# The density of W (bcc) as a function of pressure

We look for the pressure at which the density of W (bcc) reaches 19.82 g/cm³, within 0.02 g/cm³, using LDA in the unnamed code. Runs can only be done at -2, -1, 0, 0.9, 2.1, 4.5, 9, 15, 22.5 and 30 GPa.

The first run, at 22.5 GPa, gives 21.02 g/cm³.

Next comes 9 GPa, chosen because pressure raises the density and the value so far is too high. This run gives 20.32 g/cm³.

Next, a linear estimate: about −0.64 GPa. The nearest available setting is −1 GPa, and it gives 19.75 g/cm³.

Linearly, the last two runs point to about 0.23 GPa. Running at 0 GPa, the nearest available, yields 19.81 g/cm³.

That is close enough to the target of 19.82 g/cm³, and the search stops here.